Looking through crystals of space group R3m that contain phosphorus for the required elastic constant C33

I have 9 crystals of space group R3m that contain phosphorus to choose from, and I want one with an elastic constant C33 of 91.52 GPa within 5.00 GPa. I compute the elastic constant C33 for one candidate at a time, with PBE+D3(BJ) in CP2K 2026.2. Earlier calculations already provide the formation energy of each candidate. I list these values here.

```
candidate  formation energy (eV/atom)
Cd2PCl                         -0.393
Al2AsP                         -0.523
CdSnSbP                         0.016
Al4AsP3                        -0.559
CdSnAsP                        -0.018
CdSnBiP                         0.052
Al5As3P2                       -0.495
GaAlP2                         -0.525
GeSnP2                          0.091
```

Earlier results for crystals of space group R3m that contain phosphorus show that those with a higher formation energy mostly have a lower elastic constant C33, and I used this to guide my choice.

First I calculated Al2AsP, and the elastic constant C33 is 158.43 GPa. The value is above the target. I therefore chose CdSnAsP, with its higher formation energy of -0.018 eV/atom, and got 89.42 GPa. This crystal is the one that matches the target of 91.52 GPa, so the search is complete.